For InP (zinc blende) I looked for the share of P replaced by N that gives a density of 5.2 g/cm³, accepting a deviation of up to 0.1 g/cm³. The calculations were done with PET-MAD-S 1.6 in UPET. Runs are available only at 0, 25, 50, 75 and 100 %.

Starting point: 100 %, with a result of 6.9 g/cm³. The first run was at the end of the setting range, and its value was too high. With only one direction left, I moved to 50 %, which gave 5.7 g/cm³.

A straight line through the last two runs reaches the target at about 29 %. The nearest available setting is 25 %, which gives 5.2 g/cm³. That meets the target within tolerance. I ended the search after three runs.

All runs from the steps above appear below in chronological order.

```
share replaced (%),density (g/cm³)
100,6.9
50,5.7
25,5.2
```